My aim is a crystal among 9 crystals that contain bismuth with an electronic permittivity of 2.9, give or take 0.2. I run LDA calculations in VASP for one candidate after another. Earlier calculations already provide the band gap of each candidate. I list these values here.

| candidate | structure | band gap (eV) |
|---|---|---|
| K2SnBiAsS6 | P3 | 1.29 |
| AgBiF4 | R-3m | 2.12 |
| NaBiF4 | R-3m | 4.44 |
| SnPbBi2O6 | R3 | 2.04 |
| LiBiF4 | R-3m | 4.16 |
| LaAl2BiO6 | R32 | 2.75 |
| LaScAlBiO6 | R3 | 2.93 |
| ScAlBi2O6 | R3 | 2.91 |
| NaTi2BiO6 | P4mm | 2.27 |

I used a trend from earlier results for crystals that contain bismuth. Those with a larger band gap mostly have a lower electronic permittivity.

First I calculated LaAl2BiO6, and the electronic permittivity is 5.9. The value is above the target. I therefore chose NaBiF4, with its larger band gap of 4.44 eV, and got 2.8. I therefore ended the search here, since this is the crystal I set out to find.